This search looks for the pressure at which the effective hole mass of Na2YAuCl6 (Fm-3m) comes to 0.75 mₑ, to within 0.01 mₑ. PBE calculations, run in FLEUR. We can compute at 0, 2, 4 and 6 GPa, and at no setting in between.

Run 1: 0 GPa, result 0.83 mₑ.

Starting at an end of the range gave a value that was too high. That leaves settings on one side only. The next run uses 4 GPa and gives 0.69 mₑ.

Drawing a line through the last two results gives about 2.3 GPa. At 2 GPa the result is 0.75 mₑ.

The target is met within tolerance after three runs. No further runs.